Calculations at the CHGNet 0.3.0 level in the chgnet package were used to locate the pressure at which Ti (hcp) attains a density of 4.73 g/cm³, to within 0.01 g/cm³. Runs can be carried out only at 0, 1.5, 3 and 4.5 GPa, with no intermediate settings.

The first run, at 4.5 GPa, gives 4.79 g/cm³. With the current value too high, the choice of the next setting follows from the fact that pressure raises the density. Accordingly, 3 GPa is calculated next and yields 4.73 g/cm³. This value is within the tolerance, so the search ends after two runs.